### Finding a set density among crystals of space group Pmma

Question: which of 10 crystals of space group Pmma has a density of 7.92 g/cm³, within 0.40 g/cm³? The density is calculated with PBEsol in Quantum ESPRESSO 7.5, one candidate at a time. Known mean atomic mass for each candidate:

```
candidate,mean atomic mass (u)
OsRe,188.22
TaNbC2,74.47
BaSrRu2O6,52.31
NbHg,146.75
TiMoN2,42.96
SiGe,50.36
InAu3O2,122.95
SnSiO4,35.13
SnPb,162.95
HfTiO4,48.39
```

Among crystals of space group Pmma, those with a higher mean atomic mass mostly have a higher density. The search uses this.

Starting with SnSiO4 gives a density of 2.62 g/cm³.

This is too low. The next candidate is TaNbC2, whose mean atomic mass is higher, at 74.47 u. It gives 11.30 g/cm³.

The last two results, joined by a straight line, point to a mean atomic mass of about 59.15 u. BaSrRu2O6, at 52.31 u, is the closest left. It gives 7.10 g/cm³.

Status: no match. Expected mean atomic mass range: 52.31 u to 74.47 u, from the results so far and the search rule. Untried candidates in this range: none. Closest result: BaSrRu2O6, with 7.10 g/cm³.